This section determines the biaxial strain in the (0001) plane at which Co2PBr (P-6m2) has a density of 6.724 g/cm³, to within 0.007 g/cm³, using r2SCAN calculations in VASP. I could run the calculations only at the following settings: -1.5, -1, -0.5 and 0 %.

At −1 %, the first calculation yielded 6.767 g/cm³.

The last result was too high, and because stretching a crystal usually lowers its density, the following run used −0.5 %. It returned 6.722 g/cm³. This falls within the tolerance, and the search was complete.